We want the biaxial strain in the (0001) plane at which BiSb3Te6 (R3m) has a mean nearest-neighbour distance of 3.0498 Å, give or take 0.0009 Å, and find it with PBE+D3(BJ) in VASP 6.6.1. The runs are restricted to -1, -0.5, 0, +0.5 and +1 %. No other settings can be used.

The search begins with a run at -0.5 %, giving 3.0442 Å. The value so far is too low. Since stretching a crystal usually moves its atoms apart, the next run moves to +0.5 %, which gives 3.0536 Å.

From a straight line through the last two runs, the target should lie near +0.10 %. A run at 0 %, the nearest setting on offer, gives 3.0492 Å. That is within the tolerance, and the search is complete.